**Finding the biaxial strain in the (0001) plane that gives In3GeSbSe7 (P3m1) the wanted density**

For In3GeSbSe7 (P3m1), I want to know at which biaxial strain in the (0001) plane the density equals 5.80 g/cm³ to within 0.01 g/cm³. I run Quantum ESPRESSO with rVV10 at a series of settings to find out. I have set up calculations at -2.25, -1.5, -0.75 and 0 % only. Settings between these values are not possible.

I started at 0 %, which gives 5.72 g/cm³. The value so far was too low. Since stretching a crystal usually lowers its density, I moved to -0.75 %, on the side this points to, and obtained 5.76 g/cm³. The linear estimate from the last two runs is about -1.50 %. At -1.5 %, the nearest setting I can use, the result is 5.80 g/cm³. This meets the target within the tolerance, so I concluded the search after three runs.

I have collected every run mentioned above in the following table, in the order in which I made them.

| strain (%) | density (g/cm³) |
|---|---|
| 0 | 5.72 |
| -0.75 | 5.76 |
| -1.5 | 5.80 |